Calculations with PBEsol in ABINIT are used to search 9 crystals that contain arsenic for one with an effective electron mass of 0.15 mₑ, within 0.01 mₑ. Only one candidate is calculated at a time.

Earlier calculations provide the band gap for every candidate, as given in the following table.

| candidate | structure | band gap (eV) |
|---|---|---|
| AlIn2AsP2 | P3m1 | 0.625 |
| Al3Ga2InAs3P3 | Cm | 1.245 |
| In5AsP4 | Imm2 | 0.309 |
| Al4As3P | P-43m | 1.227 |
| AlInAs2 | P3m1 | 0.420 |
| Al2Ga3As2P3 | R3m | 1.132 |
| Ga3AsP2 | P3m1 | 1.169 |
| Lu2AsPO8 | I-4m2 | 4.188 |
| Al3AsP2 | P3m1 | 1.228 |

For crystals that contain arsenic, earlier results indicate that the effective electron mass is mostly larger where the band gap is larger. This trend is used in choosing the next candidate.

Al2Ga3As2P3 is calculated first. The result is 0.35 mₑ.

As the result is too high, In5AsP4 is taken next, its band gap of 0.309 eV being smaller. The calculation gives 0.03 mₑ.

The linear estimate from the last two results is a band gap of about 0.618 eV. Since AlIn2AsP2, at 0.625 eV, is the closest candidate remaining, it is calculated next, giving 0.06 mₑ.

On the basis of the results obtained and the rule used to guide the search, the required crystal is expected to have a band gap between 0.625 eV and 1.132 eV. None of the candidates not yet calculated falls within this interval. The closest value found is that of AlIn2AsP2, 0.06 mₑ, and the search is therefore ended after three runs.